ScAs (rock salt): setting the volume per atom by share of As replaced by P

Our goal here: a volume per atom of 18.39 Å³ for ScAs (rock salt), within 0.08 Å³, by choosing the right share of As replaced by P. All runs are done with LDA in CP2K. Runs can only be done at the following settings: 0, 25, 50, 75 and 100 %.

At 25 %, our first calculation gives 18.85 Å³. That is too high. One run does not tell us which way to go, so we make a second run at 0 %, which gives 19.26 Å³. Drawing a straight line through the last two results, the target lies near 53 %. The nearest available setting, 50 %, gives 18.44 Å³. That falls within the tolerance, so the search is finished.

To keep track of what was done, the runs are summarised here in the order they were made.

| share replaced (%) | volume per atom (Å³) |
|---|---|
| 25 | 18.85 |
| 0 | 19.26 |
| 50 | 18.44 |